A crystal with a chosen mean nearest-neighbour distance among crystals that contain antimony

Which of 11 crystals that contain antimony has a mean nearest-neighbour distance of 2.50 Å, within 0.02 Å? We calculate the mean nearest-neighbour distance for one candidate at a time, using WC in SIESTA. For each candidate, the mean atomic mass is known in advance. The values are listed here.

| candidate | structure | mean atomic mass (u) |
|---|---|---|
| Ni6SbS2 | I4mm | 59.8 |
| CuAgPdSb | F-43m | 99.9 |
| GeBiSbSe4 | I-4m2 | 102.8 |
| GaIn5Sb4AsP | Cm | 103.1 |
| LiAgSnSb2 | P-4m2 | 95.4 |
| InAlSb2 | R3m | 96.3 |
| Ga5Sb2P3 | R3m | 68.5 |
| BiSbAs2O10 | P-1 | 45.8 |
| InAuPdSb | P3m1 | 135.0 |
| SnSb | P4/mmm | 120.2 |
| Ni3Sb4 | C2/m | 94.7 |

Earlier results for crystals that contain antimony show a trend. Those with a higher mean atomic mass mostly have a larger mean nearest-neighbour distance. I used this to choose the next candidate.

For BiSbAs2O10, the first candidate, we get 1.82 Å.

This is too low. So we pick a crystal with a higher mean atomic mass: GeBiSbSe4, with 102.8 u. It gives 2.84 Å.

Since the result is too high, we look for a lower mean atomic mass. Ga5Sb2P3 has 68.5 u. Its result is 2.43 Å.

Since the result is too low, we look for a higher mean atomic mass. Ni3Sb4 has 94.7 u. Its result is 2.60 Å.

After four runs, the search did not find the wanted crystal. Its mean atomic mass should lie between 68.5 u and 94.7 u, given the search rule and the results so far. We have no untried candidate with a mean atomic mass in that range. Of the crystals we tried, Ga5Sb2P3 came closest, with 2.43 Å.